This section finds the biaxial strain in the (001) plane at which the volume per atom of TiNbO4 (I-4m2) comes to 12.663 Å³, within 0.004 Å³, using calculations with CHGNet 0.3.0 in the chgnet package. Calculations are available only at -0.8, 0, +0.8 and +1.6 %.

The first run, at 0 %, gives 12.632 Å³. The value found up to this point is too low. Stretching a crystal usually gives it more volume, so the search moves to +1.6 %, where the result is 12.705 Å³. A linear estimate from the two latest runs gives about +0.68 %. Running at +0.8 %, the closest available setting, yields 12.663 Å³. Since the value is now within the tolerance, no further runs are needed. The search took three runs in all.